We are looking for a crystal among 8 crystals of two elements whose band gap is 2.335 eV to within 0.200 eV. The band gap is calculated for one candidate after another, using PBEsol+D3 in PySCF 2.15.1. Keep in mind that a different method, PBEsol, was used to relax the crystal structures before these calculations were done.

The table below gives the known mean atomic mass of each candidate.

```
candidate     structure  mean atomic mass (u)
CsAu          CsCl type                164.94
Li2O       antifluorite                  9.96
Al2Se3               R3                 58.18
CO2              P3_121                 14.67
AlSb        zinc blende                 74.37
Na2S       antifluorite                 26.01
MgF2             rutile                 20.77
CsI           rock salt                129.91
```

For crystals of two elements, earlier results show that the mean atomic mass and the band gap mostly move in opposite directions, so that a higher mean atomic mass goes with a smaller band gap. We used this trend to pick the next candidate.

1. Our first choice is AlSb, with a calculated band gap of 1.077 eV.
2. That is too low. The next candidate should have a lower mean atomic mass, so we choose Al2Se3, with 58.18 u, and obtain 0.974 eV.
3. The result for Al2Se3 moved away from the target, against the rule of thumb. So the mean atomic mass is not all that counts, and we continue the search. Since we are below the target, we look for a lower mean atomic mass. For Na2S it is 26.01 u, and the result is 2.377 eV.

This crystal is therefore the one we set out to find, with 2.335 eV as the target, and no further candidates needed checking.